Using PBEsol in VASP 6.6.1, we search for the biaxial strain in the (100) plane at which the effective hole mass of AlIn2N3 (Cmc2_1) equals 0.23 mₑ within 0.01 mₑ. At present, runs can be done only at 0, +0.75, +1.5 and +2.25 %.

The first result, at 0 %, is 0.29 mₑ. Since the first run, at an extreme setting, came out too high, settings on only one side are left. Next: +0.75 %, giving 0.27 mₑ.

By a straight line through the last two points, the target lies near +2.25 %. At +2.25 %, the closest available, the result is 0.20 mₑ. A straight line through the last two runs reaches the target at about +1.61 %. The nearest available setting, +1.5 %, gives 0.23 mₑ. This is within tolerance of the target, so the search ends.

Summary of all runs so far, in the order they were made:

```
strain (%)	hole mass (mₑ)
0	0.29
0.75	0.27
2.25	0.20
1.5	0.23
```